In this example, the question is at which biaxial strain in the (001) plane the strain normal to the plane of SiGe4Sn3 (Cm) reaches 0.7 %, within 0.1 %. To answer it, we run calculations with r2SCAN in the unnamed code. Before you choose, check which settings are available. The calculations exist only for -1, -0.5, +0.5 and +1 %.

The first calculation, at +0.5 %, gives −0.4 %. So far the value is too low. Since a crystal that is stretched in a plane usually gets thinner across it, the next setting should lie on the side this points to, so we try −0.5 %. It gives 0.3 %. A straight line through the last two runs reaches the target at about −1.07 %. The nearest available setting is −1 %, which gives 0.7 %. Since this lies within the tolerance, no further runs are needed.

For reference, here are all the runs from this walkthrough, listed in the order they were carried out.

```
strain (%)  normal strain (%)
0.5                      −0.4
−0.5                      0.3
−1                        0.7
```